From 11 crystals that contain gallium, find one with a volume per atom of 22.3 Å³, to within 0.5 Å³. Candidates are calculated singly with LDA in GPAW 26.7.0. The mean atomic mass of each candidate is already known:

<table>
<tr><th>candidate</th><th>structure</th><th>mean atomic mass (u)</th></tr>
<tr><td>GaAlAs2</td><td>Cm</td><td>61.64</td></tr>
<tr><td>AlGaIn2Sb4</td><td>P-42m</td><td>101.67</td></tr>
<tr><td>GaBAsP</td><td>P3m1</td><td>46.61</td></tr>
<tr><td>AlGaIr2</td><td>P4/mmm</td><td>120.29</td></tr>
<tr><td>GaBN2</td><td>P-4m2</td><td>27.14</td></tr>
<tr><td>GaIn3N4</td><td>P-4m2</td><td>58.78</td></tr>
<tr><td>Sc5GaN6</td><td>P-6m2</td><td>31.55</td></tr>
<tr><td>Ga2InP3</td><td>Imm2</td><td>57.86</td></tr>
<tr><td>AlGaCu2O4</td><td>P-3m1</td><td>35.97</td></tr>
<tr><td>GaAl3N4</td><td>I-42m</td><td>25.84</td></tr>
<tr><td>Al2GaInN4</td><td>P-42m</td><td>36.82</td></tr>
</table>

To choose the next candidate, use the trend seen earlier for crystals that contain gallium: those with a higher mean atomic mass mostly have a larger volume per atom. The search begins with Al2GaInN4, which gives 11.6 Å³. That is too low, so a crystal with a higher mean atomic mass comes next: AlGaIn2Sb4, with a mean atomic mass of 101.67 u. It gives 30.5 Å³. Since the value is too high, the search moves to a lower mean atomic mass. The choice is GaIn3N4 (58.78 u), which gives 14.0 Å³. To bring the value up, GaAlAs2 is taken next, since its mean atomic mass is higher (61.64 u). The result is 22.3 Å³. That matches the target of 22.3 Å³, and the search stops after four runs.